Selection among crystals of space group P6/mmm by density

The search covers 12 crystals of space group P6/mmm. Target: a density of 2.5 g/cm³, tolerance 0.3 g/cm³. Each candidate is calculated separately with r2SCAN in the unnamed plane-wave code.

For guidance, the already known mean atomic mass of the candidates is tabulated below.

```
candidate	mean atomic mass (u)
Tl	204
Hf2Si	128
SiSn2	89
Hg2S	144
Pt	195
Ni	59
MgB2	15
AlFe2	46
Mo	96
Ti2Hg	99
Ti	48
Te	128
```

The choice of candidate follows a trend seen in earlier results for crystals of space group P6/mmm. There, a higher mean atomic mass mostly comes with a higher density.

Starting with SiSn2, the calculated density is 6.2 g/cm³.

To bring the value down, a crystal with a lower mean atomic mass is taken: Ti, at 48 u. Its result is 4.7 g/cm³.

The result is above the target, so the next candidate has a lower mean atomic mass: MgB2, at 15 u. It gives 2.7 g/cm³.

The target of 2.5 g/cm³ is met by this crystal, and the search stops here.